Calculations with PBEsol in VASP 6.6.1, done one candidate at a time, are used to find which of 11 crystals of space group R-3m that contain nitrogen has a longitudinal speed of sound of 3.01 km/s within 0.10 km/s.

Below, the volume per atom of each candidate is given as found in earlier calculations.

| candidate | volume per atom (Å³) |
|---|---|
| NaSbN2 | 12.57 |
| HfGe5N8 | 10.57 |
| Zr3Si3N8 | 10.84 |
| Sc2GaInN4 | 11.10 |
| MgPbN2 | 12.36 |
| YScGa2N4 | 11.08 |
| YGaN2 | 11.80 |
| Zr3Sn3N8 | 13.39 |
| Zr3Ge3N8 | 11.81 |
| RbN3 | 23.08 |
| SiGe5N8 | 9.66 |

Among crystals of space group R-3m that contain nitrogen, a larger volume per atom has mostly gone with a lower longitudinal speed of sound in earlier results, and the search uses this to choose.

Starting with Sc2GaInN4 gives 7.41 km/s. Since the result exceeds the target, RbN3 follows, its volume per atom being larger at 23.08 Å³. The result is 3.03 km/s. The search ends here, since this crystal meets the target of 3.01 km/s.